This entry records the search for the pressure at which the lattice parameter c of Al3Pt2 (P-3m1) reaches 5.1977 Å, within 0.0070 Å. Each run is a PET-OMat-S calculation performed in UPET. Calculations are available only at the following settings: 0, 4, 8, 12 and 16 GPa.

At 0 GPa, the initial calculation yields 5.2380 Å.

So far the result is too high. It is known that pressure usually shortens the lattice parameters. The search therefore moves to 4 GPa, which yields 5.1990 Å. With this result inside the tolerance, the search is complete after two runs.